We search for the biaxial strain in the (100) plane that brings the band gap of Mg2GeSnO6 (Cm) to 0.396 eV ± 0.005 eV. All runs use PBEsol in GPAW 26.7.0. The available settings are -1.6, -0.8, 0, +0.8 and +1.6 %. No other settings can be run.

First run: 0 %, giving 0.432 eV. The value is above the target. To find the direction, we run at +1.6 % and get 0.364 eV.

A linear estimate from the last two runs puts the target near +0.85 %. We run at +0.8 %, the closest setting, and get 0.398 eV. This meets the target. At +0.8 % the value is 0.398 eV. The search took three runs.